Among 15 crystals that contain titanium, the aim is to find one with a density of states near the Fermi level of 0.18 states/eV per atom, within 0.02 states/eV per atom. The density of states near the Fermi level is calculated with PBE in GPAW, one candidate at a time. All calculations start from structures that had been relaxed with PBE+D3(BJ).

The mean atomic mass of each candidate needs no new calculation. It is given in the table below.

| candidate | structure | mean atomic mass (u) |
|---|---|---|
| TiSn2Se6 | C2/m | 84.3 |
| TiSnSe3S | Pm | 72.6 |
| ZrHfTiTe6 | R3 | 120.4 |
| TiTeSe | P-6m2 | 84.8 |
| TiSn2Se5S | Cm | 79.1 |
| TiVS4 | P-3m1 | 37.8 |
| Ti2As3P2I3 | Cm | 76.3 |
| Ti3Se4S2 | P3m1 | 58.2 |
| TiS2 | CdI2 type | 37.3 |
| TiSnTe4 | P2/m | 112.8 |
| TiWSe2S2 | P-6m2 | 75.6 |
| TiSbTe2Se2 | Pm | 97.1 |
| TiMoSe2S2 | P-6m2 | 61.0 |
| TiSeS | P3m1 | 53.0 |
| TiReSe4 | P-6m2 | 91.7 |

In crystals that contain titanium, the density of states near the Fermi level has mostly increased with the mean atomic mass in earlier results. The search relies on this tendency when choosing candidates.

For the first candidate, TiSnTe4, the density of states near the Fermi level is 0.50 states/eV per atom. The target lies below this value. The next crystal should have a lower mean atomic mass, and Ti3Se4S2, at 58.2 u, is chosen. Its result is 0.29 states/eV per atom. Since the result is too high, a candidate with a lower mean atomic mass is chosen. TiVS4 has a mean atomic mass of 37.8 u and gives 0.44 states/eV per atom. For TiVS4, the value moved the wrong way. The mean atomic mass alone does not determine the result. Further candidates are examined. Since the result is too high, a candidate with a lower mean atomic mass is chosen. TiS2 has a mean atomic mass of 37.3 u and gives 0.17 states/eV per atom. This is the crystal that was looked for. No further candidate needs to be examined.